To find a minimum direct gap of 2.297 eV, within 0.060 eV, among 8 crystals of two elements, I ran AM05 calculations in Elk for one candidate after another. The geometries used here come from an earlier relaxation with LDA. Below, the candidates are listed with their mean atomic mass, known in advance.

| candidate | mean atomic mass (u) |
|---|---|
| AlSb (wurtzite) | 74.37 |
| CdSe (wurtzite) | 95.69 |
| SiGe (zinc blende) | 50.36 |
| Na2Se (antifluorite) | 41.65 |
| Li2Se (antifluorite) | 30.95 |
| WO3 (ReO3 type) | 57.96 |
| CdS (wurtzite) | 72.23 |
| CdTe (wurtzite) | 120.00 |

Earlier results for crystals of two elements show that those with a higher mean atomic mass mostly have a smaller minimum direct gap, and this is used to guide the choice of candidates.

1. The calculation for CdS, the first candidate, gives 1.267 eV.
2. The value is too low. Moving to a lower mean atomic mass, the next candidate was Na2Se, with 41.65 u, and it gave 2.291 eV.

This crystal is accordingly the one that was being looked for, and no further candidates need to be examined.